**Finding the biaxial strain in the (001) plane for a target maximum zone-centre phonon frequency without LO shift in Cs2NaInCl6 (Fm-3m)**

For Cs2NaInCl6 (Fm-3m), the maximum zone-centre phonon frequency without LO shift depends on the biaxial strain in the (001) plane. This search finds the biaxial strain in the (001) plane that gives a maximum zone-centre phonon frequency without LO shift of 291.14 cm⁻¹, within 1.00 cm⁻¹. The calculations are done with PBEsol in VASP 6.6.1. Runs are possible only at the following settings: -1.6, -0.8, 0, +0.8 and +1.6 %.

The search starts at 0 %. The result is 285.66 cm⁻¹. Since the value is too low, the setting has to change. Which way to change it is unknown after one run. The run at +1.6 % gives 279.32 cm⁻¹. The last two results define a straight line. This line meets the target at about -1.38 %. The next run uses the nearest setting, -1.6 %, and gives 294.10 cm⁻¹. Fitting a straight line to the last two runs gives an estimate of -0.96 %. The run is made at -0.8 %, the nearest available setting. The result is 289.09 cm⁻¹. For -1.6 % and -0.8 %, the two results lie on opposite sides of 291.14 cm⁻¹. These settings are neighbours, so no setting in between can be tried. Neither result is within the tolerance. The closer one is 289.09 cm⁻¹, from -0.8 %. Linear interpolation gives an estimate of about -1.13 %.

The runs described above are listed below in chronological order.

| strain (%) | max. phonon at Γ, no LO shift (cm⁻¹) |
|---|---|
| 0 | 285.66 |
| 1.6 | 279.32 |
| -1.6 | 294.10 |
| -0.8 | 289.09 |